The aim is to find the thickness of a film with (10-10) faces at which W2Mo (CdI2 type) has a surface energy of 4.64 J/m², within 0.01 J/m². Each run is a SevenNet-0 calculation in SevenNet. The search is limited to the settings 3.9, 7.7, 11.6 and 15.4 Å, since runs are possible there and nowhere else.

The search starts at 11.6 Å. The result is 4.41 J/m². Too low so far. To learn the direction, a second run is made at 15.4 Å, giving 4.35 J/m². That step moved away from the target. So the next run goes the other way, to 7.7 Å. It gives 4.42 J/m². The direction was right, but the step was too short. Going further to 3.9 Å gives 4.64 J/m². This result is close enough to the target, so no further run is needed.

The table below lists every run described above, in the order in which it was made.

| thickness (Å) | surface energy (J/m²) |
|---|---|
| 11.6 | 4.41 |
| 15.4 | 4.35 |
| 7.7 | 4.42 |
| 3.9 | 4.64 |